### The strain along [11-20] under uniaxial stress needed for a given volume per atom of Ti2Ga (P6_3/mmc)

The aim is a volume per atom of 15.84 Å³ for Ti2Ga (P6_3/mmc), within 0.01 Å³, by changing the strain along [11-20] under uniaxial stress. Each setting was calculated with PBEsol, using SIESTA. Keep in mind that we can only run the calculations at -1, 0, +1 and +2 %, so the answer has to be one of those settings.

The first run, at 0 %, gives 15.70 Å³.

The current result is too low, and stretching a crystal usually gives it more volume. Putting those two together, the next setting to try was +1 %. It gave 15.76 Å³.

If the value changed linearly, the target would be reached near +2.3 %. So the next run is at +2 %, the nearest setting available, giving 15.84 Å³.

That is close enough to 15.84 Å³, so no further runs were needed.